Calculations in VASP with MS-B86bl are used here. They should find the biaxial strain in the (001) plane at which MoO3 (P2_1/m) reaches a band gap of 1.964 eV, within 0.010 eV. Before these calculations, the crystal structures had been relaxed with another method, r2SCAN+rVV10. Each run must use one of the listed settings. These are -1.5, -1, -0.5 and 0 %.

The first run, at 0 %, gives 2.137 eV. Because the first run sat at the end of the range and came out too high, only one side can be searched. −0.5 % is tried next. It yields 2.052 eV. By a straight line through the last two points, the target lies at about −1.02 %. The run at −1 %, the nearest setting, gives 1.961 eV. The result matches 1.964 eV within the tolerance. We stop here.